The question is which of 11 films with (100) faces that contain silicon has a work function of 4.555 eV, within 0.040 eV. We calculate the work function with PBEsol in the unnamed code, one candidate at a time. From earlier calculations, we already know the mean nearest-neighbour distance of each candidate:

\begin{tabular}{lrrr}
\hline
candidate & crystal structure & film & mean nearest-neighbour distance (Å) \\
\hline
TiSi(100) & – & 11 Å, Ti at the surface & 2.609 \\
ThCo2Si2(100) & I4/mmm & 8.0 Å & 2.354 \\
ZrNi2Si2(100) & I4/mmm & 5.6 Å & 2.326 \\
Hf2Si(100) & I4/mcm & 9.8 Å & 2.678 \\
HfTiMo2Si4(100) & C2/m & 18.8 Å & 2.485 \\
Hf5Si2Ge3Te5(100) & – & 10 Å, Si at the surface & 2.778 \\
YRu2Si2(100) & I4/mmm & 4.1 Å & 2.461 \\
Ru2SiGe(100) & P2\_1 & 9.5 Å & 2.430 \\
VReSi4(100) & C2/m & 7.7 Å & 2.503 \\
YMnSi(100) & P4/nmm & 9.7 Å & 2.508 \\
Hf3Ta2NbSi4(100) & – & 14 Å, Nb at the surface & 2.555 \\
\hline
\end{tabular}

We can lean on what is known for films with (100) faces that contain silicon. There, those with a larger mean nearest-neighbour distance have mostly shown a smaller work function, and this guides the choice.

Let's begin with Hf5Si2Ge3Te5(100). Its work function is 4.428 eV.

Too low. We go to a smaller mean nearest-neighbour distance and take Hf2Si(100), whose mean nearest-neighbour distance is 2.678 Å. That gives 3.090 eV.

The rule of thumb doesn't hold for Hf2Si(100): the result got further from the target, so other things matter besides the mean nearest-neighbour distance. Since that's too low, we look for a smaller mean nearest-neighbour distance. For ZrNi2Si2(100) the mean nearest-neighbour distance is 2.326 Å, and the result is 4.578 eV.

Since the result is within the tolerance of the target value, this is the crystal we wanted.